At which thickness of a film with (010) faces does the mean nearest-neighbour distance of Ta3CN2 (Cm) come to 2.135 Å, within 0.002 Å? This was determined from SevenNet-l3i5 calculations performed in SevenNet 0.13.0. Runs are available at 4.4, 5.9, 7.4 and 8.9 Å and at no other settings.

The first run was performed at 4.4 Å and gave 2.076 Å. The result at the limiting setting was too low, which left a single direction open for the search. The value obtained with 5.9 Å was 2.091 Å. The value moved towards the target without reaching it. A further calculation at 7.4 Å returned 2.136 Å. The result is within the tolerance, and no further runs were needed. In total the search took three runs.